**Finding the shear strain between [1-100] and [11-20] at which WMoSe4 (P-6m2) reaches a target mean nearest-neighbour distance**

The task is to bring the mean nearest-neighbour distance of WMoSe4 (P-6m2) to 2.5190 Å, within 0.0006 Å, by changing the shear strain between [1-100] and [11-20]. Each run is a PBE+D3(BJ) calculation in VASP. We can only run the calculation at 0, +1.2, +2.4 and +3.6 %. No other settings are available.

The first run, at 0 %, gives 2.5319 Å. The first run used the setting at one end of the range, and its result was too high. Only settings on one side remain. The next run uses +1.2 % and gives 2.5277 Å. The linear estimate from the last two runs is about +3.7 %. The closest setting we can use is +3.6 %. There the result is 2.5193 Å. The result lies within the tolerance of the target value. We stop.

All runs described above are listed here in order.

<table>
<tr><th>strain (%)</th><th>mean nearest-neighbour distance (Å)</th></tr>
<tr><td>0</td><td>2.5319</td></tr>
<tr><td>1.2</td><td>2.5277</td></tr>
<tr><td>3.6</td><td>2.5193</td></tr>
</table>